The task is to find a crystal with a density of 1.97 g/cm³, within 0.10 g/cm³, among 10 crystals that contain sodium. The density of each candidate is computed separately with MACE-MPA-0 in MACE 0.3.16. Known values of the mean atomic mass for the candidates are as follows.

```
candidate  structure  mean atomic mass (u)
Na2Sn5Bi      I4/mmm                 106.1
KNa2AuO       P4/mmm                  59.6
CsNa2P       Heusler                  52.5
Na2LiN3O6       Imm2                  15.9
K2Na2IClO       I4mm                  43.2
Na2Hf3Cl8        R3m                  66.5
Na3InS2         Pmmm                  41.3
Na3TaS4        P-43m                  47.3
Na3CuI4         R-3m                  80.0
Na2BrCl       P4/mmm                  40.3
```

For crystals that contain sodium, earlier results indicate that the density is mostly higher where the mean atomic mass is higher. The choice of candidates follows this trend. The first candidate is Na3InS2. Its density comes out as 2.35 g/cm³. The result exceeds the target. We therefore choose Na2BrCl, whose mean atomic mass is lower (40.3 u), and obtain 2.84 g/cm³. Na2BrCl does not follow the expected trend, and its result lies further from the target. Factors other than the mean atomic mass play a part. We continue. With the result too high, Na2LiN3O6 came next because of its lower mean atomic mass (15.9 u). It gave 2.05 g/cm³. The target is met by Na2LiN3O6, which gives 2.05 g/cm³. This required three runs.